The aim is a mean nearest-neighbour distance of 2.129 Å for TiTa2VC4 (P2/m), within 0.003 Å, and the biaxial strain in the (010) plane needed for it is determined by calculation (PET-OMAD-S, UPET 0.3.1). Only the settings -2, -1, 0, +1 and +2 % are available for the runs.

A first run was made at 0 %, giving 2.148 Å. The result so far is too high. Given that stretching a crystal usually moves its atoms apart, the appropriate next setting is -2 %, and the value obtained with it is 2.106 Å. A linear estimate from the last two runs places the target near -0.9 %. The closest available setting is -1 %, where 2.129 Å was obtained. This agrees with the target of 2.129 Å within the tolerance. The search is therefore completed, after three runs.